Among 10 point defects in crystals that contain oxygen, one with a change in volume per atom of 1.807 % is sought, within 0.200 %. The candidates are calculated one by one with CHGNet 0.3.0 in the chgnet package.

The table below lists the distance to the site's neighbours of each candidate. These values come from earlier calculations.

| candidate | crystal structure | defect | mean distance to neighbours (Å) |
|---|---|---|---|
| WMoO6 | P2_1 | Ta-doped, cell of 32 atoms | 1.99 |
| CaZnO2 | P3m1 | 16.7% Cl | 2.60 |
| CaMo2PbO8 | I-4 | 6.25% Cl | 2.48 |
| TiO2 | Imma | Sb-doped, +3% biaxial strain in the (100) plane, cell of 30 atoms | 2.01 |
| TaNO | P2_1/c | Nb-doped, cell of 24 atoms | 2.12 |
| MgZnO2 | P3m1 | La-doped, cell of 36 atoms | 2.28 |
| LiVNiO4 | Cmcm | Cd-doped, cell of 28 atoms | 2.24 |
| TiSiO4 | C2 | 4.17% N, +0.5% biaxial strain in the (110) plane | 1.74 |
| SrCuO2 | P4/mmm | Au-doped, cell of 32 atoms | 2.06 |
| Li2HfWO6 | R3 | V-doped, cell of 40 atoms | 2.02 |

Earlier results for point defects in crystals that contain oxygen show a trend. Those with a larger distance to the site's neighbours mostly have a larger change in volume per atom. This trend guides the choice of candidates. Candidate one is Sb-doped TiO2. Its calculated change in volume per atom is 1.310 %. This lies below the target. Next is Au-doped SrCuO2, whose distance to the site's neighbours is larger, at 2.06 Å. Its result is 1.846 %. The result is within the tolerance of the target. This crystal is the answer, found after two runs.